The task is to find the pressure at which Ge (P6_3/mmc) has a mean nearest-neighbour distance of 2.4451 Å, to within 0.0030 Å, using calculations with GFN1-xTB in tblite. The calculations in this exercise can only be run at the following settings: 0, 1.5, 3 and 6 GPa.

The first calculation, at 0 GPa, yields 2.5082 Å. Our current result is too high, and we know that pressure usually brings the atoms closer together. This tells us which side of the range to search, and the next run, with 1.5 GPa, gives 2.4914 Å.

A straight line through the last two runs reaches the target at about 5.6 GPa. The nearest available setting is 6 GPa, and it gives 2.4472 Å. The result is within the accepted tolerance, so we can stop.